The task is to find the pressure that brings the minimum direct gap of LuNbO4 (P-4m2) to 4.396 eV, within 0.010 eV, using HSE06@PBE in GPAW. Just so it's clear where the structures come from, they had been relaxed with r2SCAN beforehand, not with the method used for these values. Before guessing, remember that the setting can only be 0, 4, 8, 12 and 16 GPa, because those are the runs we are able to do.

We start at 0 GPa and get 4.319 eV. Look at where we started: an end of the range, and the value was already too low. Only one direction is left, so we go to 8 GPa, which gives 4.456 eV. From a linear estimate based on the last two runs, the target should be near 4.5 GPa, so the next run is at 4 GPa, the nearest available, giving 4.392 eV. Close enough to 4.396 eV, and the search ends after three runs.